We want the volume per atom of InAlSb2 (P-4m2) to be 29.873 Å³, within 0.200 Å³. The question is which pressure gives this. Calculations with LDA in VASP answer it. Only the following settings can be computed: 0, 2, 4 and 8 GPa.

At 0 GPa, the first calculation gives 31.101 Å³.

We have a value that is too high. It is known that pressure lowers the volume per atom. This points to 4 GPa as the next setting. That run gives 29.088 Å³.

By a linear estimate, the target is reached at about 2.4 GPa. We take 2 GPa, the nearest setting. The run gives 30.001 Å³.

This value is close enough to the target of 29.873 Å³. The search stops here.